We search 9 crystals that contain vanadium for a density of states near the Fermi level of 0.46 states/eV per atom, within 0.02 states/eV per atom. One candidate is calculated at a time, with v2-sregTM in VASP. The crystal structures were relaxed with r2SCAN before these calculations. The mean atomic mass is already known for each candidate:

| candidate | mean atomic mass (u) |
|---|---|
| V2Zn5Al (C222) | 56.97 |
| V2Zn5In (C222) | 67.95 |
| V2Zn5Pt (C222) | 77.98 |
| V4W3 (I4/mmm) | 107.90 |
| VO2 (rutile) | 27.65 |
| TiV2C2 (R-3m) | 34.75 |
| VPt (Pmma) | 123.01 |
| V6InSn (Pm-3) | 67.40 |
| VGe2 (P6_222) | 65.40 |

The choice follows a trend seen in earlier results for crystals that contain vanadium. When the mean atomic mass is higher, the density of states near the Fermi level is mostly higher too.

First we calculate V2Zn5Pt. The density of states near the Fermi level is 0.63 states/eV per atom. This is too high. So a crystal with a lower mean atomic mass is next: VGe2, with 65.40 u. It gives 0.60 states/eV per atom. Too high. We pick a candidate with a lower mean atomic mass, V2Zn5Al (56.97 u). The result is 0.46 states/eV per atom. This crystal is the match. The search took three runs.